A bulk modulus of 118 GPa, to within 4 GPa, is sought among 13 crystals that contain lithium. One candidate at a time is calculated with SevenNet-l3i5 in SevenNet.

Values of the formation energy are available for all candidates from earlier calculations. They are set out in the following table.

```
candidate              formation energy (eV/atom)
LiVGaS4 (Imma)                              −0.81
LiZnAs (half-Heusler)                       −0.53
Li3SbTe3S (R3m)                             −0.63
Li4ZrS3O (Cmc2_1)                           −1.60
NaLiY2Te4 (Cm)                              −1.29
NaLi2Rh3O6 (C2/m)                           −1.17
Li3Ag (P6_3/mmc)                            −0.16
LiBiO2 (R-3m)                               −1.33
LiTaO3 (R3c)                                −2.71
LiAl4Cu3O8 (C2)                             −2.11
K2NaLiTa4O12 (Amm2)                         −2.65
Li2Au2Sn2Sb3As (Fmm2)                       −0.22
NaLi4F5 (I4/mmm)                            −2.89
```

Among crystals that contain lithium, those with a higher formation energy have mostly been found to have a lower bulk modulus. The choice is guided accordingly.

The first candidate is LiBiO2, and its bulk modulus comes out as 75 GPa. The value falls short of the target. Next, LiAl4Cu3O8 is chosen for its lower formation energy (−2.11 eV/atom), and 89 GPa is obtained. As the value lies below the target, LiTaO3 is selected, having a lower formation energy of −2.71 eV/atom. It gives 120 GPa. The search is ended here, since this crystal is the one sought. It was found after three runs.